Finding the right biaxial strain in the (010) plane for the density of Si2GeSn3N8 (Imm2)

For Si2GeSn3N8 (Imm2), we want a density of 6.432 g/cm³ (within 0.010 g/cm³) and ask which biaxial strain in the (010) plane gives it. Calculations with PBEsol in VASP 6.6.1 were used to find out. Our choice was restricted to the settings we could actually run, which were -2.4, -1.6, -0.8 and 0 %.

At −0.8 %, the result is 6.514 g/cm³.

Since stretching a crystal usually lowers its density and our value was too high, it made sense to try 0 % next. That run gave 6.436 g/cm³. This is close enough to 6.432 g/cm³, and we are done after two runs.